Using the unnamed code and PBE, we look for the pressure at which the calculated volume per atom of Cu3N (Pm-3m) equals 14.01 Å³, allowing a deviation of 0.01 Å³. You are limited to the settings -2, -1, 0, 0.3, 0.7, 3, 7.5 and 10 GPa, and no runs can be made at values in between.

The first calculation, at −2 GPa, yields 14.26 Å³. Our current result is too high, and we know that pressure lowers the volume per atom. This tells us which side of the range to search, and the next run, with −1 GPa, gives 14.13 Å³. A straight line through the last two runs reaches the target at about −0.08 GPa. The nearest available setting is 0 GPa, and it gives 14.01 Å³. The result is within the accepted tolerance, so we can stop.